Locating a desired density among crystals of space group R-3m

To find which of 8 crystals of space group R-3m has a density of 10.039 g/cm³ within 0.200 g/cm³, I calculated the candidates one by one using SIESTA 5.4.2 at the PBE level.

Below, each candidate is listed with its mean atomic mass, which is already known.

```
candidate	mean atomic mass (u)
Zn2Al3InO8	32.47
Cd6AgAu	122.41
NbRu	96.99
VNiSi4	37.00
TaVC2	63.98
Cd2TeSe	107.85
Ni3O2	41.62
LiY3Hg2Pd2	110.96
```

Earlier results for crystals of space group R-3m show that those with a higher mean atomic mass mostly have a higher density, and I used this to guide the choice.

A first calculation for LiY3Hg2Pd2 gave 7.651 g/cm³.

This is too low, so I turned to a crystal with a higher mean atomic mass: Cd6AgAu, whose mean atomic mass is 122.41 u. It gave 9.981 g/cm³.

That places the crystal within the tolerance, and the search among the candidates ended there.